## Si3SnC2 (P3m1): density against biaxial strain in the (0001) plane

Aim: find the biaxial strain in the (0001) plane at which Si3SnC2 (P3m1) has a density of 3.825 g/cm³, within 0.020 g/cm³, using PET-OMat-S in UPET. We can run at -2.4, -1.2, 0, +1.2 and +2.4 % only.

At 0 %, the first run gives 3.946 g/cm³.

Because stretching a crystal usually lowers its density, a value that is too high points to +2.4 % as the next setting. It gives 3.796 g/cm³.

Since the results at 0 % and +2.4 % bracket the target, +1.2 % is tried next and gives 3.871 g/cm³.

Between the neighbouring settings +1.2 % and +2.4 % the result crosses the target 3.825 g/cm³, yet both miss the tolerance. +2.4 % is the closest, at 3.796 g/cm³, and a straight line between the two results meets the target at roughly +1.9 %.

The table lists every run from this page in the order it was made.

| strain (%) | density (g/cm³) |
|---|---|
| 0 | 3.946 |
| 2.4 | 3.796 |
| 1.2 | 3.871 |